This search looks for the pressure that brings the volume per atom of ZrHfPb2O6 (P4/mmm) to 13.392 Å³ (tolerance 0.060 Å³). Calculations use PBE in VASP. The available settings are limited to 0, 4, 8 and 16 GPa, and the answer must be sought among these.

At 0 GPa the first run comes out at 14.502 Å³. 8 GPa is the next setting to try, since the current value is too high and pressure lowers the volume per atom. It comes out at 13.864 Å³. Going by a linear estimate, about 13.9 GPa. The nearest setting is 16 GPa, giving 13.350 Å³. Close enough to 13.392 Å³, so we're done.